The question was at which thickness of a film with (10-10) faces the ionisation energy of AlP (wurtzite) came to 6.106 eV, within 0.004 eV. This was answered by HSE06@PBE calculations in GPAW. The calculations started from structures already relaxed with r2SCAN. Only the settings 6.7, 10, 13.4 and 16.7 Å were available for runs.

The series began at 6.7 Å, with a result of 6.235 eV.
The first run had used a setting at one end of the range, and its result was too high. Only settings on one side were left, so 13.4 Å came next. It gave 6.118 eV.
Since the last step had not gone far enough, the next run went further, to 16.7 Å, and gave 6.107 eV.
That met the target within the tolerance. The search was closed after three runs.